### Adjusting the shear strain between [010] and [100] to set the mean nearest-neighbour distance of Ag3Pd3Sn2 (Pmm2)

In this section, the shear strain between [010] and [100] was sought at which the mean nearest-neighbour distance of Ag3Pd3Sn2 (Pmm2) reached 2.845 Å to within 0.002 Å. The runs were made with PBE in VASP. No settings other than 0, +2.25, +4.5 and +6.75 % could be used for the runs.

The first run, at +6.75 %, gave 2.814 Å. The opening run sat at the limit of the available settings and fell short of the target. With every remaining setting lying on one side, +4.5 % followed and gave 2.830 Å. By a linear estimate through the last two points, the target lay at about +2.4 %. At +2.25 %, the nearest setting that could be used, the result was 2.846 Å. It fell within the tolerance, so the search stopped at this point.